We search for the biaxial strain in the (111) plane that sets the density of FeNi3 (Cu3Au type) to 8.33 g/cm³ within 0.03 g/cm³. Each run uses r2SCAN in VASP. Calculations are available only at 0, +1.5, +3 and +4.5 %.

We begin with +1.5 %, which gives 8.70 g/cm³.

The result to date is too high. The next step follows from the fact that stretching a crystal usually lowers its density. Setting +4.5 % gives 8.35 g/cm³.

This agrees with the target within the tolerance, and the search ends.